Target: a mean nearest-neighbour distance of 2.92 Å, within 0.04 Å, among 12 crystals of space group R-3m. Each candidate is calculated separately with PET-OMAD-S in UPET.

For reference, the mean atomic mass of each candidate, known beforehand:

```
candidate,mean atomic mass (u)
SiSn3S8,53
YOF,41
TiAlC2,25
YNb,91
GeSb2Te4,118
AlHgO2,65
Pb2SeS,131
RbLaCl4,61
Ba2PI,108
Mg4InSb,56
CdHgO2,86
Sn2SeS,87
```

The choice leans on earlier results for crystals of space group R-3m, where a higher mean atomic mass has mostly meant a larger mean nearest-neighbour distance.

Starting with TiAlC2, the calculated mean nearest-neighbour distance is 2.14 Å. The result is below the target, so the next candidate should have a higher mean atomic mass. CdHgO2 has 86 u and comes out at 2.06 Å. With CdHgO2, the result moved off target despite its mean atomic mass. The search goes on. Since the result lies below the target, GeSb2Te4 comes next, with a higher mean atomic mass of 118 u. Its value is 2.98 Å. The last two results, joined by a straight line, point to a mean atomic mass of about 116 u. Among the candidates left, Ba2PI is nearest, with 108 u, and gives 3.29 Å. Against the rule of thumb, Ba2PI moved away from the target. Mean atomic mass is a guide, not the whole story. To lower the result, we choose Sn2SeS, whose mean atomic mass of 87 u is lower. The calculation gives 2.90 Å. That matches the target of 2.92 Å, and the search is done after five runs.